For Mg2Co3Ni3C2 (P-4m2), we look for the biaxial strain in the (001) plane that brings the density to 6.384 g/cm³, allowing a tolerance of 0.030 g/cm³. Each run is a calculation with MACE-MPA-0 in MACE. We should keep in mind that runs can only be made at the following settings: -3, -1.5, 0, +1.5 and +3 %.

The first run, at +3 %, gives 6.249 g/cm³. The value so far is too low. Since stretching a crystal usually lowers its density, the next setting should lie on the side this indicates, and so we take +1.5 %, which gives 6.374 g/cm³. This is within the tolerance, and the search is complete after two runs.